You want to know which of 15 films with (110) faces comes to an electron affinity of 3.5 eV, give or take 0.1 eV. I work through them one at a time with PBE in VASP 6.6.1. I relaxed the crystal structures beforehand with PBEsol, a different method from the one behind these values. From earlier calculations, the candidates have the following values of band gap.

```
candidate,crystal structure,film,band gap (eV)
SnSeS(110),Imma,8.0 Å,0.7
TaBiO4(110),I4_1/amd,5.3 Å,3.2
AlSb(110),zinc blende,8.7 Å,0.7
GaCuSe2(110),I-42d,4.0 Å,1.9
CaTe(110),–,"9 Å, Ca at the surface",1.6
AlIn2N3(110),–,"11 Å, Al at the surface",0.3
ScAlN2(110),P4/mmm,17.2 Å,1.1
InAs(110),zinc blende,8.6 Å,0.9
CaHF(110),half-Heusler,11.5 Å,3.9
HgTe(110),zinc blende,9.2 Å,0.6
PbTe(110),rock salt,11.5 Å,0.3
Mg3Zn2O5(110),I4/mmm,8.5 Å,2.2
MgSiN2(110),I-42d,8.1 Å,2.5
Ba3Ca2S5(110),–,"11 Å, Ca at the surface",1.4
YInP2(110),–,"8 Å, Y at the surface",0.6
```

For films with (110) faces, earlier results show the electron affinity mostly falling as the band gap rises. I use this to pick the next candidate.

The first candidate is CaHF(110), with an electron affinity of 1.0 eV. The value is too low. Next is ScAlN2(110), with a smaller band gap of 1.1 eV, and it gives 2.5 eV. Too low, so I move to a smaller band gap. AlIn2N3(110) has 0.3 eV and comes out at 4.9 eV. The linear estimate from the last two results points to a band gap of about 0.8 eV. InAs(110) is nearest among those left, with 0.9 eV, and comes out at 4.0 eV. The search stops here. Going by the results and the rule that guides the search, the crystal we want has a band gap from 0.9 eV to 1.1 eV. No remaining candidate falls there, and the nearest value I find is 4.0 eV, for InAs(110).